Ga3In3AsP5 (P3m1): setting volume per atom by strain along [1-100] under uniaxial stress

Search over strain along [1-100] under uniaxial stress for Ga3In3AsP5 (P3m1). Target volume per atom: 23.255 Å³ ± 0.020 Å³. Method PBEsol, program VASP. Only -2, -1, 0, +1 and +2 % are open for calculation.

Run 1: 0 %, result 23.143 Å³. Current result: too low. Because stretching a crystal usually gives it more volume, +1 % is the setting to try next. The run gives 23.257 Å³. This is within tolerance of the target, so the search ends.